## Biaxial strain in the (001) plane as a control on the density of Sn2SeS (Pmm2)

My aim in this section is to find the biaxial strain in the (001) plane at which Sn2SeS (Pmm2) attains a density of 5.454 g/cm³, to within 0.010 g/cm³. The calculations were done with PBE, using Quantum ESPRESSO 7.5. Calculations are available only at the following settings: -2, -1, 0, +1 and +2 %.

The run at -2 %, with which I began, gives 5.516 g/cm³. The value so far is too high. Since stretching a crystal usually lowers its density, I move to 0 %, which gives 5.394 g/cm³.

A straight line through the last two runs reaches the target at about -1.0 %. The nearest available setting is -1 %, and there I obtain 5.456 g/cm³. With this result inside the tolerance, no further runs are needed. The search took three runs.